Which strain along [001] under uniaxial stress gives LiTiWO5 (Amm2) the wanted volume per atom

I looked for the strain along [001] under uniaxial stress at which the volume per atom of LiTiWO5 (Amm2) comes to 11.519 Å³, within 0.008 Å³, using PBEsol in VASP 6.6.1. The setup allows runs at -1.5, -0.75, 0, +0.75 and +1.5 % and at no other settings.

Starting at +1.5 % gives 11.672 Å³. The value so far is too high. Since stretching a crystal usually gives it more volume, the next run was +0.75 %, which gave 11.633 Å³.

From a straight line through the last two points, the target falls at about −1.44 %. At −1.5 %, the nearest setting, the result is 11.515 Å³. That is close enough to 11.519 Å³, so no further runs are needed.